A search through crystals that contain platinum for a specific maximum zone-centre phonon frequency without LO shift

Out of 12 crystals that contain platinum, the goal is one with a maximum zone-centre phonon frequency without LO shift of 187.79 cm⁻¹, within 7.00 cm⁻¹. Candidates are calculated one after another with PET-OMAD-S in UPET 0.3.1. The volume per atom of every candidate is available from previous calculations, listed below.

```
candidate,structure,volume per atom (Å³)
Zn3Pt3Sn2,R3m,18.721
V3Pt,Pm-3n,13.419
Al2CuPt,P2/m,13.965
ZrPtSi2,Pmc2_1,16.229
Ta2Al5Pt,P4/mmm,15.758
YPt3,Cu3Au type,16.731
Pt2SiGe,Pmn2_1,15.496
ZnAl2Pt,P-3m1,17.494
Pt2Si3,P-3m1,15.769
Al2Cd3Pt3,Pmm2,16.275
CdPtTeSe,P4/mmm,21.677
Ti3Pt,Pm-3n,15.433
```

Earlier results for crystals that contain platinum show that those with a larger volume per atom mostly have a lower maximum zone-centre phonon frequency without LO shift. That is a useful guide when choosing the next candidate.

Starting with Zn3Pt3Sn2, the result is 217.97 cm⁻¹. That is too high, so the next candidate should have a larger volume per atom: CdPtTeSe, with 21.677 Å³. It gives 185.63 cm⁻¹. So this crystal is the one, found after two runs.